Here the goal is a band gap of 1.22 eV, to within 0.06 eV, and the candidates are 8 crystals of space group Cm. Using HSE06@PBE in GPAW, we calculate them one at a time. The crystal structures were relaxed beforehand with PBEsol, a different method from the one used for these values. The mean atomic mass of every candidate is already known:

```
candidate,mean atomic mass (u)
Ga3InAs2P2,67
In2SiSnO7,44
La4Se3SO4,74
Ge3SnS4,58
Al2InSb3,89
Na2In2SeS3,56
Mg3CdO4,31
Cd5PbTeS5,88
```

Earlier results for crystals of space group Cm offer a useful guide: those with a higher mean atomic mass mostly have a smaller band gap. We start with Ga3InAs2P2, which comes out at 1.51 eV. That is too high, so the next pick has a higher mean atomic mass: La4Se3SO4, at 74 u. It gives 1.41 eV. The last two results, joined by a straight line, reach the target at a mean atomic mass of about 87 u. Among the remaining crystals, Cd5PbTeS5 is nearest with 88 u, giving 1.98 eV. With Cd5PbTeS5, the value moved away from the target rather than toward it. The mean atomic mass is a guide, not the whole answer, so we carry on. Since the result lies above the target, we turn to a crystal with a higher mean atomic mass. This is Al2InSb3, at 89 u, and it gives 1.26 eV. This is the crystal we were looking for.